# A crystal with a chosen volume per atom among crystals of space group R3m that contain selenium

Aim: find which of 12 crystals of space group R3m that contain selenium has a volume per atom of 22.911 Å³, within 0.400 Å³. The volume per atom is calculated with MACE-MPA-0+D3(BJ) in MACE 0.3.16, one candidate at a time. Each candidate's mean atomic mass is already available:

```
candidate	mean atomic mass (u)
ZnAl4As4Se	55.20
ZnHgSeS	94.25
LiInSe2	69.93
CdHgTeSe	129.89
GaInSe2	85.62
In2SeS	85.17
SbAsTe2Se	106.17
InSbTe2Se	114.15
Li3NbTe3Se	71.94
Bi2Sb2Te5Se	137.85
ZnCdSeS	72.21
Mg2Zn3Se2S3	49.89
```

Among crystals of space group R3m that contain selenium, a higher mean atomic mass mostly goes with a larger volume per atom, according to earlier results. We use this to choose the next candidate. The first candidate, Mg2Zn3Se2S3, gives 22.029 Å³. The last result is too low, so the search moves to a higher mean atomic mass. ZnAl4As4Se (55.20 u) gives 22.730 Å³. It matches 22.911 Å³ within the tolerance. The search ends with this crystal.